We want to find, among 8 crystals of space group P4/mmm that contain oxygen, one with an elastic constant C13 of 72.6 GPa give or take 2.0 GPa. Each candidate is calculated in turn using the unnamed code with HSE06.

Here is the volume per atom for each candidate, as found in earlier calculations.

| candidate | volume per atom (Å³) |
|---|---|
| InSb2BrO4 | 15.71 |
| Sr2Ti2O5 | 12.93 |
| SrYFe2O5 | 12.39 |
| Ca6SiGeO2 | 20.89 |
| CaYFe2O5 | 12.15 |
| Sr6SiGeO2 | 25.59 |
| Ba6SiGeO2 | 30.87 |
| Ca2Ti2O5 | 12.05 |

In earlier results for crystals of space group P4/mmm that contain oxygen, the elastic constant C13 was mostly lower where the volume per atom was larger. We use that to pick the next candidate. To begin, we calculate Sr6SiGeO2 and obtain 22.3 GPa. Too low, so we pick a candidate with a smaller volume per atom. CaYFe2O5 has 12.15 Å³ and gives 71.7 GPa. The calculation for CaYFe2O5 gives 71.7 GPa, so the target is met. In all, two runs were needed.